Finding a crystal with a set volume per atom among crystals of three elements

We searched 12 crystals of three elements for a volume per atom of 22.96 Å³ within 0.40 Å³, running PBE in VASP 6.6.1 on one candidate at a time. Below is the mean atomic mass of each candidate, which was known before the search.

| candidate | mean atomic mass (u) |
|---|---|
| GeSiO3 (Amm2) | 29.74 |
| Mg3Mn18Sn7 (R3) | 67.60 |
| Mg7CuO8 (P2/m) | 22.60 |
| CsAgF2 (P4/mmm) | 69.69 |
| Cr2CuS4 (spinel) | 42.25 |
| Lu5In4Fe2 (Pbam) | 131.44 |
| Li2NiAs2 (Cmcm) | 44.48 |
| Tb6Ni6As17 (I-43m) | 88.95 |
| La2Cr2In (Pbam) | 99.33 |
| Mn5Ge4Sn3 (I4mm) | 76.78 |
| MnZnW (Ama2) | 101.39 |
| Ni2SiGe (P2_1/c) | 54.53 |

Earlier results for crystals of three elements showed that those with a higher mean atomic mass mostly had a larger volume per atom, and this guided the choice.

For the first candidate, Mn5Ge4Sn3, the volume per atom came out as 17.16 Å³. Too low: the next choice was La2Cr2In, whose mean atomic mass was higher at 99.33 u. The result was 25.24 Å³. A linear estimate from the last two results gave a mean atomic mass of about 92.97 u. The closest remaining candidate was Tb6Ni6As17 (88.95 u), which gave 19.58 Å³. The search closed after three runs without a result. Judged by the values obtained and the rule guiding the search, the mean atomic mass sought lay between 88.95 u and 99.33 u. None of the candidates not yet computed fell within those limits. The closest value was 25.24 Å³, for La2Cr2In.